The question is this. At what pressure does the density of ZrHfSe2O2 (Pmm2) reach 6.87 g/cm³, within 0.02 g/cm³? We answer it with rSCAN calculations in VASP. Only a fixed set of settings is allowed: 0, 2, 4, 6 and 8 GPa.

At 0 GPa, the starting point, the value is 6.42 g/cm³. The current value is too low. It is known that pressure raises the density. This points towards 2 GPa, which gives 6.53 g/cm³. A straight line through the last two runs reaches the target at about 8.2 GPa. The nearest setting available is 8 GPa. It gives 6.86 g/cm³. The target is met, so the search finishes.

All of these runs are collected in the following table. They appear in the order they were carried out.

| pressure (GPa) | density (g/cm³) |
|---|---|
| 0 | 6.42 |
| 2 | 6.53 |
| 8 | 6.86 |